Here the aim is to adjust the strain along [010] under uniaxial stress until the mean nearest-neighbour distance of TiAlW (Fmm2) comes within 0.0008 Å of 2.6747 Å. Each run is a calculation with PET-MAD-S 1.6 in UPET. In the present case, a calculation can be run at -2.4, -1.6, -0.8 and 0 % only.

At 0 %, the calculated value is 2.6782 Å. The current value is too high. From physics we expect the following: stretching a crystal usually moves its atoms apart. Following this, we continue with -1.6 % and obtain 2.6690 Å.

A linear estimate from the last two runs places the target near -0.61 %. The closest setting we can use is -0.8 %, and there the result is 2.6743 Å. With 2.6743 Å at -0.8 %, the target has been met. We needed three runs altogether.